The goal is to find the biaxial strain in its plane at which the mean nearest-neighbour distance of GeBi2Te4 (single layer) comes to 3.0306 Å, give or take 0.0010 Å. The tool for this is vdW-DF-cx, run in SIESTA 5.4.2. The calculations could be run only at -1, 0, +1 and +2 %.

A first run at 0 % returns 3.0391 Å. The value stands too high at this point. Because stretching a crystal usually moves its atoms apart, the right move is clear. The search goes to -1 %. There it finds 3.0300 Å. That counts as a match for 3.0306 Å. The search stops after two runs. By interpolation, the value would hit 3.0306 Å exactly at roughly -0.93 %.